The question is which of 12 crystals of space group Cm has a minimum direct gap of 2.00 eV, within 0.09 eV. The minimum direct gap is calculated for one candidate at a time with PBE in VASP 6.6.1.

Earlier calculations provide the formation energy for all candidates, listed here.

\begin{tabular}{lr}
\hline
candidate & formation energy (eV/atom) \\
\hline
Al2Ga5InN8 & -0.600 \\
Al2B2PN3 & -0.757 \\
SiGe2SnS5 & -0.255 \\
Sc2InBN4 & -0.775 \\
Y2VAlO7 & -3.128 \\
La2LuScO6 & -3.482 \\
HfTiSi8C10 & -0.167 \\
AlGa2N3 & -0.775 \\
Zn5Cd3Se3S5 & -0.687 \\
YGa2InO6 & -2.116 \\
Ba3SrBr4O2 & -2.470 \\
Li2P2Te3S3 & -0.337 \\
\hline
\end{tabular}

For crystals of space group Cm, earlier results suggest that a higher formation energy mostly goes with a smaller minimum direct gap, and the choice of candidates follows this. SiGe2SnS5 is calculated first and gives 1.11 eV. The result is below the target. I turn to a crystal with a lower formation energy, Sc2InBN4 (-0.775 eV/atom), which gives 0.78 eV. The result for Sc2InBN4 goes against the guide, so formation energy cannot be the only factor. The search continues from here. Since the value is too low, a lower formation energy is needed. Ba3SrBr4O2 has -2.470 eV/atom and gives 3.41 eV. The result is above the target. I turn to a crystal with a higher formation energy, YGa2InO6 (-2.116 eV/atom), which gives 1.97 eV. With this, the crystal that meets the target of 2.00 eV is found, and the search ends.